This run series determines the strain along [11-20] under uniaxial stress at which the mean nearest-neighbour distance of PtSnS4 (P3m1) reaches 2.4769 Å, within 0.0007 Å. Each run is a PBE+D3(BJ) calculation in VASP 6.6.1. The available settings are limited to -2.4, -1.6, -0.8 and 0 %.

Run one uses 0 %. It yields 2.4820 Å. The value so far is too high. Since stretching a crystal usually moves its atoms apart, the next setting is taken from the side this points to. That setting is -1.6 %. It gives 2.4722 Å. The linear estimate through the two latest points is -0.83 %. Rounded to an available setting, this is -0.8 %. The calculation there gives 2.4770 Å. The target of 2.4769 Å is reached within the tolerance. The search stops after three runs.